The aim is to find, among 11 crystals of space group R-3m, a crystal whose band gap is 0.683 eV within 0.070 eV. Each candidate is calculated in turn with PW91 in Quantum ESPRESSO 7.5. The crystal structures had been relaxed beforehand with a different method, PBEsol. The mean atomic mass of each candidate is already known and is listed below.

```json
[
  {"candidate": "K4TaInCl12", "mean atomic mass (u)": 49},
  {"candidate": "Sb", "mean atomic mass (u)": 122},
  {"candidate": "LiAgH2", "mean atomic mass (u)": 29},
  {"candidate": "AgSbTe2", "mean atomic mass (u)": 121},
  {"candidate": "CoPtO2", "mean atomic mass (u)": 72},
  {"candidate": "NaSbTe2", "mean atomic mass (u)": 100},
  {"candidate": "CuSbTe2", "mean atomic mass (u)": 110},
  {"candidate": "TlBiS2", "mean atomic mass (u)": 119},
  {"candidate": "K4ScTaCl12", "mean atomic mass (u)": 45},
  {"candidate": "Pb2SeS", "mean atomic mass (u)": 131},
  {"candidate": "InTlS2", "mean atomic mass (u)": 96}
]
```

Earlier results for crystals of space group R-3m show that those with a higher mean atomic mass mostly have a smaller band gap. This guides the choice among the candidates.

1. Starting with K4TaInCl12, the result is 1.710 eV.
2. Too high a result calls for a higher mean atomic mass. The candidate NaSbTe2, at 100 u, gives 0.741 eV.

This value is within the tolerance. The search ends with this crystal, after two runs.